Aim of this experiment: find the pressure that brings the volume per atom of RuMo3 (P2_1/m) to 14.74 Å³ (tolerance 0.03 Å³). Method: PBEsol, as implemented in VASP. In this protocol, the allowed settings are fixed to 0, 3, 6 and 12 GPa. Intermediate settings cannot be run.

At 0 GPa, the first calculation gives 15.03 Å³. Known from physics: pressure lowers the volume per atom. With the current value too high, the search moves to 3 GPa and obtains 14.87 Å³. The last two runs, joined by a straight line, point to roughly 5.4 GPa. At 6 GPa, the nearest setting available, the result is 14.72 Å³. Since this value is within the tolerance, we stop here, after three runs.